**Matching a required mean nearest-neighbour distance within crystals of space group C222**

The question is which of 17 crystals of space group C222 has a mean nearest-neighbour distance of 1.63 Å, within 0.04 Å. I calculate the mean nearest-neighbour distance with r2SCAN in the unnamed plane-wave code, one candidate at a time.

I start from the mean atomic mass, which is available for all candidates:

```
candidate   mean atomic mass (u)
AuSn2Sb2                     136
Cr2MoGe6                      71
ZrHfSi2O8                     38
ZrHfGe2O8                     45
NiAuSn8                      121
Cd6TeSeS4                     84
ZrTaW2Si8                     72
ZrSi4GeO12                    26
Al2Ga4As5P                    62
CuAgSn8                      112
TiTa2Si6                      64
GaAlSb2                       85
ZrTi3O8                       30
ZrHf2TiO8                     52
AlIn3B2Sb6                    94
NiCuSn8                      107
HfSn3O8                       55
```

I picked the candidate using earlier results for crystals of space group C222, where the mean nearest-neighbour distance is mostly larger when the mean atomic mass is higher.

I began with ZrTaW2Si8. Its mean nearest-neighbour distance comes out as 2.52 Å.

That is too high, so the next candidate should have a lower mean atomic mass. I chose ZrSi4GeO12, whose mean atomic mass is 26 u. It gives 1.64 Å.

This is the crystal I was looking for, so the search ends here.